### Finding the biaxial strain in the (001) plane that sets the minimum direct gap of KZnF3 (cubic perovskite)

For KZnF3 (cubic perovskite), the biaxial strain in the (001) plane is changed until the minimum direct gap is 6.474 eV, within 0.010 eV. All runs are done with r2SCAN in VASP. Only the values -0.5, 0, +0.5 and +1 % can be sampled in the calculations.

The first run, at 0 %, gives 6.560 eV. This is too high. One run does not show which way to go, so a second run is made at +0.5 %. It gives 6.503 eV. The last change helped but fell short. At +1 %, further along, the result is 6.444 eV. The search stops here with no result within the tolerance. The neighbouring settings +0.5 % and +1 % bracket the target of 6.474 eV. The closer one is +0.5 %, at 6.503 eV. A linear estimate between them puts the target at about +0.75 %.